Among 9 sheets that contain tin, one with a minimum direct gap of 1.7 eV, within 0.1 eV, is sought. Calculations with LDA in CP2K are run one candidate at a time. We start from known values of the mean nearest-neighbour distance. Earlier calculations give them for all candidates, as listed below.

| candidate | form | mean nearest-neighbour distance (Å) |
|---|---|---|
| Sn2SeS | single layer | 2.605 |
| ZrSnSe3S | 2 layers | 2.602 |
| GeSn2Se6 | single layer | 2.606 |
| SnF4 | 2 layers | 1.928 |
| GeSn3Se8 | 2 layers | 2.620 |
| Sn2SeS3 | 2 layers | 2.576 |
| ZnSnS2 | single layer | 2.400 |
| TiSn2S6 | 2 layers | 2.466 |
| SnS2 | 4 layers | 2.555 |

Among sheets that contain tin, a larger mean nearest-neighbour distance mostly goes with a smaller minimum direct gap. This follows from earlier results and guides the search. We start with ZrSnSe3S, which gives 0.8 eV. This is too low, so the next candidate has a smaller mean nearest-neighbour distance: ZnSnS2, with 2.400 Å. It gives 1.7 eV. This is the crystal we were looking for. No more candidates are needed.